At which biaxial strain in the (0001) plane does the volume per atom of GaBAsN (P-6m2) reach 15.107 Å³, within 0.030 Å³? This is answered here by calculations with PET-OMAD-S+D3(BJ) in UPET 0.3.1. The runs were limited to -1, -0.5, 0, +0.5 and +1 %, and any answer has to be chosen from among these settings.

The first run, at +1 %, gives 15.363 Å³. Because stretching a crystal usually gives it more volume, a result that is too high tells us which side to search on. The next run uses +0.5 % and gives 15.231 Å³. A straight line through the last two runs reaches the target at about +0.03 %. The nearest available setting is 0 %, which gives 15.101 Å³. The value is within the tolerance, which completes the search after three runs.